# Search over biaxial strain in the (001) plane for a target volume per atom in Zr3W3C5 (Cm)

Our aim was to locate the biaxial strain in the (001) plane at which Zr3W3C5 (Cm) has a volume per atom of 12.057 Å³, allowing a deviation of 0.030 Å³, and we did this through a series of PBEsol calculations in GPAW 26.7.0. The set of settings we were able to run comprises -2, -1, 0, +1 and +2 % and nothing else.

We began at 0 % and obtained 12.222 Å³. Since stretching a crystal usually gives it more volume, and the value found so far was too high, the search shifted to −2 %, where the result was 11.908 Å³. From a linear estimate based on the last two runs we expected the target at about −1.1 %, so we ran at −1 %, the closest setting available, and obtained 12.063 Å³. This lies within the tolerance, so the search ended here after three runs.